Adjusting biaxial strain in the (010) plane to obtain a given in-plane stress for Ni3Ag3Sn2 (Pmm2)

The aim is to find, by calculation with SevenNet-0 in SevenNet 0.13.0, the biaxial strain in the (010) plane for which the in-plane stress of Ni3Ag3Sn2 (Pmm2) equals 0.865 GPa within 0.090 GPa. Calculations are available at -1, -0.5, +0.5 and +1 % and at no other settings.

Starting at +0.5 % gives a value of 0.443 GPa. So far the result is too low. It is known that more stretching needs more tensile stress, and this points the search toward +1 %. The value there is 0.878 GPa. This lies within the tolerance of the target, and the search ends after two runs. Exactly 0.865 GPa would, by interpolation, correspond to roughly +0.985 %.